We sought the biaxial strain in its plane at which the film height of TaMoTeSe3 (single layer) reached 3.539 Å to within 0.006 Å, using PBEsol calculations in VASP. The available runs covered -2, -1, 0, +1 and +2 % and no other settings.

At +1 %, the first result was 3.521 Å. The value was below the target, and the direction was not yet known, so we tried +2 % next. This gave 3.496 Å.

From a straight line through the last two points, the target lay at about +0.3 %. The run at 0 %, the nearest setting, gave 3.549 Å. No available setting reached the target of 3.539 Å within the tolerance. It lay between the results for the neighbouring settings 0 % and +1 %, of which 0 % was closer at 3.549 Å. Drawing a straight line between the two gave about +0.4 %.